**Band gap of CdSe (wurtzite) as a function of thickness of a film with (10-10) faces**

Problem: find the thickness of a film with (10-10) faces at which the band gap of CdSe (wurtzite) reaches 0.918 eV within 0.020 eV. The band gap is calculated with PBEsol+D3(BJ) in VASP. Crystal structures were relaxed beforehand with PBEsol. Runs can be performed at 7.4, 11.2, 14.9 and 18.6 Å, and at no other setting.

Starting at 7.4 Å, the result is 1.324 eV. With 11.2 Å, the next run gives 1.141 eV. This setting was chosen because the first run, made at the outermost available setting, gave a value above the target, which leaves settings on one side only.

Right direction, insufficient step. Next run at 14.9 Å: 1.013 eV. Since the value approached the target without reaching it, the setting is moved further, to 18.6 Å, giving 0.925 eV. The result lies within the tolerance, so the search ends here.